Which of 9 crystals of space group R3m reaches a minimum direct gap of 1.31 eV, within 0.07 eV? To answer this, I computed the minimum direct gap of one candidate at a time with HSE06@PBE in GPAW 26.7.0. All calculations start from structures that I relaxed previously with PBEsol. The following table lists the mean atomic mass, already known for every candidate.

\begin{tabular}{lr}
\hline
candidate & mean atomic mass (u) \\
\hline
ZnBeS2 & 34.63 \\
SrPbNF & 81.96 \\
Tl3AsS3 & 112.03 \\
RbLaAsCl & 83.69 \\
Sn4TeS7 & 68.91 \\
K4ZnAsP & 46.81 \\
GeSn3Te4 & 117.39 \\
Cs2SeI3Br3 & 107.24 \\
B2SbP & 43.59 \\
\hline
\end{tabular}

I chose candidates using a trend seen in earlier results for crystals of space group R3m: those with a higher mean atomic mass mostly have a smaller minimum direct gap.

The first candidate was SrPbNF, for which I obtained a minimum direct gap of 2.37 eV. That is too high. Moving to a higher mean atomic mass, I calculated Cs2SeI3Br3, whose mean atomic mass is 107.24 u, and found 2.11 eV. The result lies above the target, which calls for a higher mean atomic mass. I took GeSn3Te4, at 117.39 u, and its calculation gave 0.19 eV. A linear estimate from the last two results places the target near a mean atomic mass of 111.47 u. The nearest remaining candidate is Tl3AsS3, with 112.03 u, which gave 1.30 eV. The crystal thus meets the criterion, and the search was complete after four runs.